## Finding the pressure that gives Cd2TeO (P3m1) a chosen volume per atom

The task is to find the pressure at which Cd2TeO (P3m1) has a volume per atom of 25.3 Å³, give or take 0.1 Å³. We use PET-OMat-S in UPET and try one setting after another. Only 0, 1, 2 and 4 GPa are available as settings for the runs, and any answer must be chosen from among them.

A first run at 4 GPa gives us 23.6 Å³.

Since the result so far is too low and since pressure lowers the volume per atom, the sensible next step is 2 GPa. Running it gives 24.4 Å³.

Using a straight line through the last two points, we estimate that the target lies at about −0.3 GPa. The run at 0 GPa, the nearest available setting, yields 25.5 Å³.

Because the target is somewhere between the values at 0 GPa and 2 GPa, the next step is 1 GPa, which yields 24.9 Å³.

The target 25.3 Å³ lies between the results for 0 GPa and 1 GPa, which are neighbouring settings, yet neither result falls within the tolerance. The closer of the two is 0 GPa, with 25.5 Å³. A straight line between the two results would reach the target at about 0.3 GPa.